# Finding the right thickness of a film with (10-10) faces for the electron affinity of CdTe (wurtzite)

At what thickness of a film with (10-10) faces does the electron affinity of CdTe (wurtzite) reach 4.193 eV, within 0.040 eV? Calculations with PBEsol in GPAW 26.7.0 answer the question. Before these calculations, the structures had already been relaxed with PBE. The calculations could be run only at 4, 8.1, 12.1 and 16.2 Å.

A first run at 8.1 Å returns 3.996 eV.

The value is too low. One run cannot tell us the direction, so we try 12.1 Å next. The result is 4.173 eV.

It lies within the tolerance of the target. No further run is needed.